Target: a change in volume per atom of -1.321 %, within 0.100 %. The candidates are 14 point defects in crystals that contain selenium. We run PBE+D3(BJ) calculations in VASP 6.6.1, one crystal after another. Earlier calculations cover the distance to the site's neighbours of each candidate. The values are collected in this table.

| candidate | crystal structure | defect | mean distance to neighbours (Å) |
|---|---|---|---|
| W2Se3S | P3m1 | 8.33% Br | 2.63 |
| Ga2SeS | P3m1 | I-doped, cell of 32 atoms | 2.81 |
| WMoSeS3 | P3m1 | Cl-doped, cell of 36 atoms | 2.53 |
| Pt4Te3Se5 | P3m1 | Cl-doped, cell of 36 atoms | 2.60 |
| TaWSe4 | P-6m2 | Cl-doped, +0.5% biaxial strain in the (0001) plane, cell of 24 atoms | 2.49 |
| NbMoSe3S | P3m1 | Br-doped, cell of 24 atoms | 2.58 |
| Zr2HfSeS5 | P3m1 | As-doped, cell of 36 atoms | 2.74 |
| HfSeS | Cm | 11.1% N | 2.04 |
| ZrHfSe2S2 | P3m1 | P-doped, cell of 24 atoms | 2.57 |
| TiSn2SeS5 | P3m1 | As-doped, cell of 36 atoms | 2.71 |
| Se | P3_221 | 3.7% P | 2.32 |
| Hf2TeSe3 | P3m1 | S-doped, cell of 24 atoms | 2.57 |
| GaIn3TeSe3 | P3m1 | Hg-doped, cell of 32 atoms | 2.84 |
| ZrHf2TaSe8 | P2/m | La-doped, cell of 24 atoms | 2.86 |

Earlier results for point defects in crystals that contain selenium show a trend. Those with a larger distance to the site's neighbours mostly have a larger change in volume per atom. We use this to guide the choice.

The first candidate is W2Se3S with 8.33% Br. Its change in volume per atom comes out as 0.469 %. Since the value is too high, we look for a smaller distance to the site's neighbours. Cl-doped TaWSe4 has 2.49 Å. It gives -1.379 %. With -1.379 %, Cl-doped TaWSe4 is close enough to -1.321 %. We stop here after two runs.